Among 14 crystals that contain lanthanum, the aim is one with a volume per atom of 31.5 Å³, give or take 0.6 Å³. The volume per atom is calculated with PBE in VASP 6.6.1 for one candidate after another.

For every candidate, the mean atomic mass is known in advance, as follows.

```
candidate	structure	mean atomic mass (u)
LaAlNiSb	Pmn2_1	87
LaIn3B4O12	R32	36
LaBi3	Cu3Au type	191
LaGa4Fe9C	I4/mcm	62
La2AlCoO6	P4/mmm	46
LaInPdO4	I4mm	61
La4Co2Sn5	C2/m	115
La5Ga2Co3	I2_13	101
La3Co3Sb4	I-43d	108
LaFeSb3	Pbcm	112
La4Bi2O3	P-6m2	114
LaInAg2	Heusler	117
LaNiRhGe2	P4/nmm	89
La3ZnFe2Ni	Amm2	93
```

A useful pattern holds for crystals that contain lanthanum in earlier results: a higher mean atomic mass mostly comes with a larger volume per atom. Starting with LaNiRhGe2, the calculation gives 17.9 Å³. Below the target, then. Next in line is LaBi3, chosen for its higher mean atomic mass of 191 u, and it gives 31.7 Å³. This is the crystal the search was looking for, found after two runs.